The task is to find which of 12 crystals that contain carbon has a formation energy of 0.1092 eV/atom, to within 0.0200 eV/atom. We work through the candidates one by one. The calculations use rVV10 in VASP. The table below gives the known mean atomic mass of every candidate.

```
candidate,structure,mean atomic mass (u)
Te2H16C11,P-1,13.9
H6C13S4,P-1,12.6
H3CI,P2_1/c,28.4
TaGeSnC,R3m,96.1
Si2GeSnC2,P3m1,45.3
InAuB2C2,P-3m1,59.6
Pt2Si3Sn2C3,P3m1,74.8
PbH9C3I,P2_1/m,27.1
TiGeSnC,R3m,62.8
GePbC2,P-6m2,76.0
TeH6C8,P2_1,15.3
Ti2Si4C5,R-3m,24.4
```

For crystals that contain carbon, earlier results show that the mean atomic mass and the formation energy mostly rise together. So a higher mean atomic mass points to a higher formation energy. I chose candidates with this in mind.

The search begins with H6C13S4. Its formation energy is 0.0398 eV/atom. Since the result is too low, we look for a higher mean atomic mass. TeH6C8 has 15.3 u. Its result is 0.0071 eV/atom. TeH6C8 did not behave as expected. Its result is further from the target. This shows that mean atomic mass is not the only factor. We keep searching. Since the result is too low, we look for a higher mean atomic mass. Ti2Si4C5 has 24.4 u. Its result is -0.2030 eV/atom. With Ti2Si4C5, we got further from the target. This does not fit the rule of thumb. The mean atomic mass is only part of the story. The search continues. Since the result is too low, we look for a higher mean atomic mass. Si2GeSnC2 has 45.3 u. Its result is 0.0921 eV/atom. This is within the tolerance. So this crystal is the one, found after four runs.